We look for a crystal with a defect formation energy of 7.916 eV, within 0.200 eV. There are 9 indium vacancies to choose from. Each candidate is calculated on its own, with PET-OMat-S in UPET.

Earlier calculations provide one more number per candidate, the outward shift of the neighbours. See the table.

| candidate | crystal structure | defect | mean outward shift of neighbours (Å) |
|---|---|---|---|
| Sc2AlIn2N5 | C2/m | In vacancy, cell of 29 atoms | 0.11 |
| Al2In2As3P | R3m | In vacancy (next to 1 As and 3 P), cell of 31 atoms | −0.15 |
| GaIn2As2P | Cm | In vacancy (next to 3 As and 1 P), cell of 35 atoms | −0.30 |
| AlInP2 | P3m1 | In vacancy (site 1 of 2), cell of 31 atoms | −0.17 |
| ScInN2 | Pmmn | In vacancy, cell of 31 atoms | 0.10 |
| Al5In3Sb8 | Pm | In vacancy (site 3 of 3), cell of 31 atoms | −0.37 |
| LiInSnO4 | Pmc2_1 | In vacancy, cell of 27 atoms | 0.21 |
| AlIn3O6 | R3 | In vacancy (site 1 of 3), cell of 39 atoms | 0.18 |
| LiInTe2 | P3m1 | In vacancy, cell of 35 atoms | −0.39 |

For indium vacancies, earlier results show that a larger outward shift of the neighbours mostly goes with a higher defect formation energy. We use this to pick the next candidate.

For the In vacancy in Sc2AlIn2N5, the first candidate, the defect formation energy is 3.733 eV. The value is below the target. So the next crystal should have a larger outward shift of the neighbours. The In vacancy in LiInSnO4 has 0.21 Å, and it gives 8.350 eV. From the last two points, a straight line suggests an outward shift of the neighbours near 0.20 Å. We take the In vacancy in AlIn3O6, which has 0.18 Å. The result is 7.790 eV. This matches the target of 7.916 eV. The search ends here.